This protocol describes a search for the pressure at which the volume per atom of Ga6InAs7 (R3m) equals 21.8 Å³ within 0.1 Å³. All runs use GFN1-xTB in tblite. Each run must use one of the settings 0, 2, 4, 6 and 8 GPa. Other settings are not available.

The starting point is 0 GPa, with a result of 24.2 Å³. Known from physics: pressure lowers the volume per atom. With the current value too high, the search moves to 2 GPa and obtains 23.4 Å³.

Drawing a straight line through the last two results, we expect the target near 6.0 GPa. The closest setting we can use is 6 GPa. It gives 22.2 Å³. A straight line through the last two runs reaches the target at about 7.3 GPa. The nearest available setting is 8 GPa, which gives 21.8 Å³. The target is reached within the tolerance after four runs, and the search is complete.

The table below lists every run described above, in the order in which it was made.

\begin{tabular}{lr}
\hline
pressure (GPa) & volume per atom (Å³) \\
\hline
0 & 24.2 \\
2 & 23.4 \\
6 & 22.2 \\
8 & 21.8 \\
\hline
\end{tabular}